Which of 9 point defects in crystals that contain potassium has a defect formation energy of 1.05 eV, within a tolerance of 0.20 eV? To answer this, the defect formation energy is computed for each candidate in turn with r2SCAN in the unnamed code.

Previous calculations have established the outward shift of the neighbours of each candidate, and these values are summarized in the table.

| candidate | crystal structure | defect | mean outward shift of neighbours (Å) |
|---|---|---|---|
| KLiTa2O6 | R3 | Ta vacancy (site 1 of 2), cell of 29 atoms | 0.4 |
| K2AuBr4 | P4/mmm | Br vacancy, cell of 27 atoms | −0.1 |
| KBiS2 | R-3m | S vacancy, cell of 27 atoms | 0.0 |
| KNbO3 | P4mm | K vacancy, cell of 29 atoms | 0.0 |
| K2TaNbO6 | P4/mmm | O vacancy (next to 1 Nb and 1 Ta), cell of 29 atoms | 0.1 |
| K2PtCl4 | P4/mmm | K vacancy, cell of 27 atoms | 0.1 |
| K2PdC2 | P-3m1 | Pd vacancy, cell of 29 atoms | 0.0 |
| KCl | Immm | Cl vacancy, −1% biaxial strain in the (110) plane, cell of 31 atoms | 0.0 |
| K2BrCl | P4/mmm | K vacancy (next to 2 Br and 4 Cl), cell of 31 atoms | 0.1 |

In point defects in crystals that contain potassium, a larger outward shift of the neighbours has usually been associated with a higher defect formation energy. This observation, limited to point defects in crystals that contain potassium, guides the order in which candidates are examined.

The search begins with the Cl vacancy in KCl, for which the calculation gives 4.90 eV. As the result is too high, the Br vacancy in K2AuBr4 is chosen next, its outward shift of the neighbours of −0.1 Å being smaller. It produces 1.18 eV. The value lies within the tolerance of the target, and the crystal sought has been identified after two runs.